Among 11 crystals that contain sulfur, we look for a band gap of 1.245 eV within 0.040 eV. Candidates are run one after another, with G0W0@PBE in VASP 6.6.1. The structures were relaxed beforehand with PBE+D3(BJ). We already have the mean atomic mass for each crystal, listed below.

| candidate | structure | mean atomic mass (u) |
|---|---|---|
| W2Mo2Se3S5 | Pm | 79.7 |
| Be3CS | P3m1 | 14.2 |
| CdS | zinc blende | 72.2 |
| HfSn2S6 | P-3m1 | 67.6 |
| W4Se3S5 | P1 | 94.4 |
| SnSeS | C2/m | 76.6 |
| Mo2TeSe2S | P3m1 | 84.9 |
| Mo4Te3S5 | Pm | 77.2 |
| Sn2SeS3 | Cm | 68.8 |
| SnSeS | P2_1/m | 76.6 |
| ZrHf3Se4S4 | P3m1 | 89.2 |

For crystals that contain sulfur, those with a higher mean atomic mass mostly have a smaller band gap. We use this to choose the next candidate.

The first candidate is Be3CS. Its band gap comes out as 2.128 eV. Since the result is too high, the next candidate has a higher mean atomic mass: HfSn2S6, at 67.6 u, giving 1.823 eV. The value is above the target. We move to a higher mean atomic mass and try W4Se3S5 (94.4 u), which gives 1.247 eV. That is the crystal we were after. The search ends.